Our question is at what biaxial strain in the (001) plane the mean nearest-neighbour distance of GaInSbP (Pm) reaches 2.525 Å, allowing a tolerance of 0.002 Å. To answer it, we run calculations with PBE in VASP. Only -1.5, -0.75, 0, +0.75 and +1.5 % are available as settings for the runs, and any answer must be chosen from among them.

At 0 %, the starting point of the search, the result is 2.535 Å. Because the current value is too high, we need to push it the other way. Here a basic physical fact helps: stretching a crystal usually moves its atoms apart. Following it, we choose -1.5 % and obtain 2.518 Å. The last two runs define a straight line that crosses the target at around -0.88 %. At -0.75 %, the closest setting to that, the result is 2.526 Å. The run at -0.75 % gives 2.526 Å, which meets the target, and the search ends here after three runs.